Which of 9 crystals that contain tellurium has a band gap of 1.72 eV, within 0.06 eV? The band gap is calculated with revPBE in FLEUR, one candidate at a time. Structures had been relaxed with PBEsol before these calculations. Known mean atomic mass of the candidates:

\begin{tabular}{lrr}
\hline
candidate & structure & mean atomic mass (u) \\
\hline
SnPb3Te4 & P4/mmm & 156.3 \\
ZnPbTe2 & P-4m2 & 131.9 \\
ZnCdTe2 & R3m & 108.2 \\
Sn2TeS & Cm & 99.3 \\
OsTe2 & Pa-3 & 148.5 \\
ZnTe & wurtzite & 96.5 \\
Pb2TeSe & R-3m & 155.2 \\
HgTe & wurtzite & 164.1 \\
MgZnTe2 & P-4m2 & 86.2 \\
\hline
\end{tabular}

In earlier results for crystals that contain tellurium, the band gap is mostly smaller where the mean atomic mass is higher. Candidates are chosen accordingly. For SnPb3Te4, the first candidate, the band gap is 0.32 eV. Too low. Next is ZnTe, whose mean atomic mass is lower at 96.5 u, giving 1.47 eV. Too low, hence a lower mean atomic mass. MgZnTe2, at 86.2 u, gives 1.73 eV. This crystal meets the target 1.72 eV within the tolerance and ends the search after three runs.